At which biaxial strain in the (111) plane does the band gap of K2SiF6 (Fm-3m) come to 7.77 eV, within 0.01 eV? Calculations with LDA in VASP answer this. Runs are available only at the following settings: -1, -0.5, 0, +0.5 and +1 %.

At 0 %, the starting point, the result is 7.81 eV. Since the result lies above the target and one run says nothing about the trend, a second run is made at −1 %. It yields 7.86 eV. Drawing a straight line through the last two results puts the target near +0.80 %. The closest setting on offer is +1 %, and it gives 7.74 eV. The last two runs, joined by a straight line, give an estimate of about +0.50 %. The next run therefore goes to +0.5 %, the nearest available setting, giving 7.77 eV. The result lies within the tolerance, and the search is finished.